**Finding a crystal with a chosen band gap among crystals that contain magnesium**

In this example we had 11 crystals that contain magnesium and wanted to find one with a band gap of 3.425 eV, within 0.100 eV. We calculated the band gap with LDA in VASP 6.6.1, one candidate at a time. Before starting, we collected the mean nearest-neighbour distance of every candidate from earlier calculations, as shown in the following table.

```
candidate	structure	mean nearest-neighbour distance (Å)
Mg2AsI	P3m1	2.59
Mg3ZnS4	P3m1	2.37
MgBe2P2	P-3m1	2.27
MgCd3Pb2O8	R-3m	2.12
MgHfN2	P3m1	2.05
MgSn	Pmmn	3.00
Mg4AlIn3	R-3m	3.00
Mg2ZrSnO6	P4/mmm	2.16
Mg2Zn3Te4Se	Imm2	2.60
MgIn	CsCl type	3.05
MgO	P6_3/mmc	2.00
```

We used a trend seen in earlier results for crystals that contain magnesium: those with a larger mean nearest-neighbour distance mostly had a smaller band gap. This guided which candidate we picked. We began with Mg2ZrSnO6 and obtained a band gap of 0.909 eV. The result was below the target. We therefore picked MgHfN2, with a smaller mean nearest-neighbour distance of 2.05 Å, and got 2.363 eV. We were below the target. Following the rule of thumb, we tried MgO, whose mean nearest-neighbour distance of 2.00 Å is smaller. The result was 3.482 eV. This was the crystal we had been looking for, so the search stopped here.